The aim was to identify which of 10 crystals that contain aluminium had a minimum direct gap of 2.247 eV within 0.090 eV. Candidates were calculated one after the other with G0W0@PBE in VASP. The calculations were carried out on structures relaxed with LDA. The mean atomic mass, already known for every candidate, is listed in the following table.

```json
[
  {"candidate": "ScAlInN3 (P3m1)", "mean atomic mass (u)": 38},
  {"candidate": "AlGa2N3 (P3m1)", "mean atomic mass (u)": 35},
  {"candidate": "AlCuO2 (P6_3/mmc)", "mean atomic mass (u)": 31},
  {"candidate": "YAl4GaN6 (P3m1)", "mean atomic mass (u)": 29},
  {"candidate": "Al4GaInN6 (P3m1)", "mean atomic mass (u)": 31},
  {"candidate": "GaAlN2 (P3m1)", "mean atomic mass (u)": 31},
  {"candidate": "GaAlP2 (P-4m2)", "mean atomic mass (u)": 40},
  {"candidate": "ScAlO3 (R32)", "mean atomic mass (u)": 24},
  {"candidate": "AlGa2As3 (P3m1)", "mean atomic mass (u)": 65},
  {"candidate": "Al3AsP2 (I-4m2)", "mean atomic mass (u)": 36}
]
```

For crystals that contain aluminium, earlier results indicated that the minimum direct gap was mostly smaller when the mean atomic mass was higher. The choice of candidates followed this trend. We began with AlGa2N3, which gave 3.821 eV. Since the value exceeded the target, the next candidate was chosen with a higher mean atomic mass. The calculation for GaAlP2 (40 u) yielded 2.267 eV. The candidate GaAlP2 met the target of 2.247 eV with 2.267 eV, after two runs.